We want to find the strain along [100] under uniaxial stress at which ZrSi2O6 (C2) has a uniaxial stress of 1.38 GPa, give or take 0.10 GPa. To find it, we run RPBE calculations in SIESTA 5.4.2. The available settings are limited to -2, -1, +1 and +2 %.

The first run, at −1 %, gives −0.62 GPa. Our current value is too low, and more stretching needs more tensile stress. The search therefore moves to +1 %, which gives 0.66 GPa.

A straight line through the last two runs reaches the target at about +2.1 %. The nearest setting available is +2 %, which gives 1.39 GPa. The result is close enough to the target, so we are done after three runs.